### Finding the strain along [11-20] under uniaxial stress that gives WMoS4 (R3m) the wanted density

For WMoS4 (R3m), I'm looking for the strain along [11-20] under uniaxial stress that gives a density of 6.483 g/cm³ ± 0.007 g/cm³, using PBE+D3(BJ) in VASP. For this check, the available settings are 0, +1, +2 and +3 %, so the answer has to come from one of those.

Run 1 at 0 % comes out at 6.539 g/cm³.

The value so far is too high. Since stretching a crystal usually lowers its density, the next run goes to +2 %, which gives 6.467 g/cm³.

The target lies between the results at 0 % and +2 %, so next is +1 %, between them. It gives 6.502 g/cm³.

The target of 6.483 g/cm³ lies between the results for +1 % and +2 %, which are neighbouring settings, but neither result is within the tolerance. The closest is +2 %, with 6.467 g/cm³. A straight line between the two results reaches the target at about +1.5 %.